At which biaxial strain in the (0001) plane does ZrHfMo4N6 (P3m1) have a volume per atom of 10.61 Å³, within 0.02 Å³? To find out, we run PET-OMat-S calculations in UPET 0.3.1 at several settings. Calculations are available only at -0.8, 0, +0.8 and +1.6 %, so the answer has to be chosen from among these settings.

At 0 %, the first run gives a value of 10.73 Å³.
As the value we have is too high, we use the fact that stretching a crystal usually gives it more volume to decide where to go next. This points to -0.8 %, for which the calculation gives 10.62 Å³.
Since this lies within the tolerance of the target value, we stop here, having made two runs in total.